Search over strain along [0001] under uniaxial stress for a specified transverse strain of Hg2TeSe (R3m)

At what strain along [0001] under uniaxial stress does Hg2TeSe (R3m) have a transverse strain of -0.524 %, within 0.050 %? This is determined by calculation, using PET-OMat-S in UPET. The settings that can be calculated are -2, -1, +1 and +2 %. Values in between cannot be run.

The initial run was made at +1 % and gave -0.283 %.
Because a crystal that is stretched in one direction usually shrinks across it, a value that is too high points towards +2 %. That setting is run next and yields -0.545 %.
That is close enough to the target, and the search stops at this point.